We searched 10 crystals of space group R3m for a minimum direct gap of 0.8 eV within 0.1 eV, calculating one candidate at a time with PBEsol+D3 in SIESTA.

Earlier calculations give the formation energy of each candidate:

```
candidate  formation energy (eV/atom)
Mg5Se2S3                      -1.3892
Ga2TeSe                       -0.4241
Ga4Se3S                       -0.6254
In4Se3S                       -0.5493
ZnCd3SeS3                     -0.7178
BiSbTeSe2                     -0.2614
SiPbCS                         0.4226
MgGaInO4                      -2.1643
MgZn7O8                       -1.7753
Al4Se3S                       -0.7478
```

Earlier results show that, for crystals of space group R3m, the minimum direct gap is mostly smaller when the formation energy is higher. This guides which candidate comes next. Starting with In4Se3S, the minimum direct gap comes out as 0.3 eV. Too low. Next is Al4Se3S, with the lower formation energy of -0.7478 eV/atom, giving 2.2 eV. By a straight line through the last two results, the target lies at a formation energy of about -0.6015 eV/atom. The closest remaining crystal, Ga4Se3S (-0.6254 eV/atom), gives 0.9 eV. That is within tolerance. This crystal is the one looked for, and the search ends.